Our aim was to tune the share of Ti replaced by V until the lattice parameter c of TiSi2 (Fddd) came within 0.003 Å of 8.539 Å. All runs were done in MACE with MACE-MPA-0. The runs were limited to 0, 8.33, 12.5 and 25 %, so no other settings were available to us.

The run at 12.5 % comes out at 8.578 Å. Since this is too high and we do not yet know which way the value changes, we also ran 25 %, which gives 8.540 Å. That lies within the tolerance of the target, so no more runs are needed.